### Selecting crystals that contain germanium by their effective electron mass

The aim was to find which of 8 crystals that contain germanium has an effective electron mass of 0.5 mₑ, within 0.1 mₑ. Candidates were calculated one after another using r2SCAN+rVV10 in VASP. For each candidate, the band gap has been calculated previously. The values are collected below.

```
candidate     structure  band gap (eV)
SiGe        zinc blende          0.724
GeSnSeS              Pc          1.026
GeBiSbTe4          C2/m          0.528
MgHfGe2O5          P3m1          1.222
HfGeSn2O8          Pmm2          1.510
MgGe3Sn2O6         Pmm2          0.926
Mg2SiGeAs4          I-4          1.419
GeBiSbTe4            Pm          0.338
```

In earlier results for crystals that contain germanium, crystals whose band gap is larger mostly have a larger effective electron mass. We rely on this trend when selecting candidates.

GeSnSeS was calculated first and gave an effective electron mass of 0.3 mₑ. Since the value was below the target, we chose a crystal with a larger band gap. The choice was Mg2SiGeAs4, at 1.419 eV, which gave 0.5 mₑ. It is therefore the crystal that was looked for. The search required two runs.